Crystals of space group R3m: crystal with a given effective hole mass

Target: an effective hole mass of 1.35 mₑ within 0.04 mₑ. Candidates: 10 crystals of space group R3m. Calculations: PBEsol, Quantum ESPRESSO, one at a time. Band gap of the candidates, from earlier calculations:

<table>
<tr><th>candidate</th><th>band gap (eV)</th></tr>
<tr><td>Cd5Se4S</td><td>0.5</td></tr>
<tr><td>MgZn4SeS4</td><td>1.6</td></tr>
<tr><td>ZrSi3C4</td><td>1.1</td></tr>
<tr><td>Ca3LaTa3O12</td><td>3.1</td></tr>
<tr><td>MgCdS2</td><td>1.8</td></tr>
<tr><td>Hf4NiPt3Ge4</td><td>0.8</td></tr>
<tr><td>MgZn3CdTe5</td><td>0.9</td></tr>
<tr><td>ZnAlAsSe</td><td>1.3</td></tr>
<tr><td>MgZn2CdS4</td><td>1.6</td></tr>
<tr><td>Mg3ScGaO6</td><td>2.7</td></tr>
</table>

For crystals of space group R3m, earlier results indicate that band gap and effective hole mass mostly rise together: a larger band gap usually means a larger effective hole mass. The next candidate is picked on this basis. Starting with ZnAlAsSe, the effective hole mass comes out as 0.23 mₑ. Too low, so a crystal with a larger band gap is next: Ca3LaTa3O12, with band gap 3.1 eV. It gives 1.34 mₑ. This meets the target of 1.35 mₑ, so the search ends with this crystal.